We want the thickness of a film with (001) faces at which AgCl (rock salt) has an ionisation energy of 5.595 eV, to within 0.020 eV. The runs below use PBEsol in GPAW. The structures used here were first relaxed with r2SCAN. The tabulated values were then calculated on those fixed structures. For this question, the choice is limited to 5.5, 11.1, 16.6 and 22.2 Å, since those are the only settings at which runs are possible.

At 16.6 Å, the result is 5.515 eV. The value is below the target. With only one point we cannot tell the direction, so we try 5.5 Å, which gives 5.823 eV. The target is bracketed by 5.5 Å and 16.6 Å. A run at 11.1 Å, in between, gives 5.587 eV. This is acceptably close to the target of 5.595 eV, so the search is complete.